Target shear modulus in crystals of space group Fddd

The aim is to find which of 8 crystals of space group Fddd has a shear modulus of 47.17 GPa, within 4.00 GPa. The shear modulus is calculated for one candidate at a time with PBE in the unnamed code.

The mean nearest-neighbour distance of each candidate is known from earlier calculations and is listed below.

```
candidate	mean nearest-neighbour distance (Å)
K2Au2GeSe4	2.659
AuHO	1.884
K2Li2GeSe4	2.643
RuB2	2.026
Al2Ru	2.586
ScHO	2.063
InHO	2.051
LiAuTe	2.696
```

The candidates are crystals of space group Fddd. For such crystals of space group Fddd, earlier results link a larger mean nearest-neighbour distance with a lower shear modulus in most cases. The choice relies on this link.

The first candidate is LiAuTe, with a shear modulus of 4.43 GPa. The value falls short of the target, so the search moves to a smaller mean nearest-neighbour distance. Al2Ru, at 2.586 Å, gives 103.44 GPa. Fitting a straight line to the last two points gives a target mean nearest-neighbour distance near 2.649 Å. K2Li2GeSe4, with 2.643 Å, is the nearest candidate left and gives 9.72 GPa. Result of the search: no match. To meet the target of 47.17 GPa, the wanted crystal should have a mean nearest-neighbour distance between 2.586 Å and 2.643 Å, judging from the computed values and the rule used to choose candidates. No untried candidate lies in this range. The best result was 9.72 GPa, for K2Li2GeSe4.